Calculations with PBEsol in VASP 6.6.1 are used to identify, among 11 films with (100) faces that contain iron, a crystal with a net spin moment per atom of 2.458 μB, within 0.070 μB. Candidates are taken one at a time. The candidates and their densities of states near the Fermi level, taken from earlier calculations, are as follows.

\begin{tabular}{lrrr}
\hline
candidate & crystal structure & film & DOS within 0.2 eV of the Fermi level (states/eV per atom) \\
\hline
FeCo2WP2(100) & Pmn2\_1 & 5.4 Å & 0.94 \\
Fe2As(100) & P4/nmm & 3.6 Å & 0.82 \\
MnFe5(100) & C2/m & 3.4 Å & 1.44 \\
CsFe2SiAs(100) & I4mm & 5.5 Å & 0.48 \\
MnFeNi(100) & I4mm & 3.6 Å & 1.28 \\
FeCoB2(100) & I-4m2 & 5.8 Å & 0.70 \\
LiFeAs(100) & P4/nmm & 3.7 Å & 0.57 \\
Fe2Co5(100) & C2/m & 12.2 Å & 0.96 \\
TlFeNiS2(100) & I-4m2 & 3.7 Å & 0.82 \\
MnFeGe2(100) & P2\_1 & 13.9 Å & 0.72 \\
Fe3NiP2(100) & Pmn2\_1 & 5.3 Å & 0.95 \\
\hline
\end{tabular}

Previous results for films with (100) faces that contain iron show density of states near the Fermi level and net spin moment per atom rising together in most cases, those with a higher density of states near the Fermi level having a larger net spin moment per atom. This was used to direct the search.

The first candidate is MnFeGe2(100), with a calculated net spin moment per atom of 0.900 μB.

To raise the result, a candidate with a higher density of states near the Fermi level is selected: MnFeNi(100) (1.28 states/eV per atom), giving 2.172 μB.

A linear estimate from the last two results places the target near a density of states near the Fermi level of 1.41 states/eV per atom. The closest remaining candidate is MnFe5(100) (1.44 states/eV per atom), which gives 2.487 μB.

As the result lies within the tolerance, the search ended with this crystal.